Bi4PIO4 (C2/m): finding the biaxial strain in the (010) plane that gives a chosen density

At what biaxial strain in the (010) plane does the density of Bi4PIO4 (C2/m) reach 8.827 g/cm³, within 0.020 g/cm³? Calculations with SevenNet-l3i5 in SevenNet 0.13.0 answer this question. Runs are possible at -2, -1, 0, +1 and +2 % and at no other setting.

Starting at 0 %, we obtain 8.583 g/cm³. The current value is too low. Since stretching a crystal usually lowers its density, the setting should move accordingly. The next run uses -1 %. Its value is 8.701 g/cm³.

The last two runs define a straight line. It meets the target at roughly -2.1 %, so the next run is at -2 %. The value is 8.819 g/cm³. With this result the target is met within the tolerance. In total the search took three runs.